**Finding a crystal with a set shear modulus among crystals of space group R3m**

The goal is a shear modulus of 61 GPa, to within 2 GPa, among 10 crystals of space group R3m. Candidates are calculated one after another with PET-OMat-S in UPET 0.3.1. For every candidate, the volume per atom is already available from previous calculations and is listed below.

```
candidate    volume per atom (Å³)
Al2CoCu                      13.3
Al2PN                        15.2
CdHg6Te4Se3                  34.2
GaInSbP                      28.3
AlCuBrN                      17.2
ScAuTe2                      34.1
MgZnTeSe                     28.4
Mn2NiPdSb2                   18.7
Si4GeSn5                     28.2
HfWMoC2                      12.7
```

The volume per atom serves as a guide here, since earlier results for crystals of space group R3m show that a larger volume per atom mostly comes with a lower shear modulus.

First run: MgZnTeSe, giving 18 GPa. The result is below the target. We move to a smaller volume per atom and take AlCuBrN (17.2 Å³), which gives 18 GPa. The value falls short of the target, so the next candidate has a smaller volume per atom. HfWMoC2, at 12.7 Å³, gives 123 GPa. A straight line through the last two results gives a target volume per atom of about 15.4 Å³. Al2PN, at 15.2 Å³, is the closest one left and yields 61 GPa. This crystal is the one sought, and the search ends here.